## The pressure required for a chosen density in Ti2AlCu (Cmmm)

At which pressure does the density of Ti2AlCu (Cmmm) come to 5.22 g/cm³, to within 0.01 g/cm³? We answer this question with MACE-MPA-0 calculations in MACE 0.3.16. The admissible settings for a run are 0, 2, 4 and 6 GPa. No other values can be treated.

We begin at 0 GPa, which yields 5.05 g/cm³.

We know from physics that pressure raises the density. With the present value too low, the appropriate next setting is 4 GPa, and the calculation there gives 5.22 g/cm³.

This lies within the tolerance of the target, and the search ends here after two runs.